To find the share of In replaced by Al at which In4Sb3As (P-43m) attains a band gap of 1.4 eV, within 0.1 eV, we performed a series of r2SCANh calculations with VASP. All calculations were performed on structures that had previously been relaxed with PBEsol. Since runs are possible only at 0, 25, 50, 75 and 100 %, the answer is restricted to these values.

We began at 100 %, where the calculation yields 1.6 eV. With the first run at the edge of the range giving too high a value, the search could continue in one direction only, and the run at 50 % then gave 1.1 eV. A straight line through the last two results reaches the target at about 80 %. The nearest available setting is 75 %, which gives 1.4 eV. This value lies within the tolerance, so the search was complete after three runs.